### Finding the pressure that gives InNiAu2Sn (P3m1) a chosen mean nearest-neighbour distance

The aim is to find the pressure at which InNiAu2Sn (P3m1) has a mean nearest-neighbour distance of 2.717 Å, within 0.002 Å. The runs were made with PBE in VASP 6.6.1. For this question the available settings are 0, 1.5, 3 and 4.5 GPa. No other values can be computed.

At 0 GPa, the first run yields 2.748 Å. Here the value is too high, and pressure usually brings the atoms closer together. This points to 3 GPa as the next setting, which yields 2.727 Å.

Following a straight line through the last two runs, the target lies near 4.4 GPa. The next run uses 4.5 GPa, the nearest setting, and gives 2.717 Å. This meets the target of 2.717 Å within the tolerance, and no further runs are needed.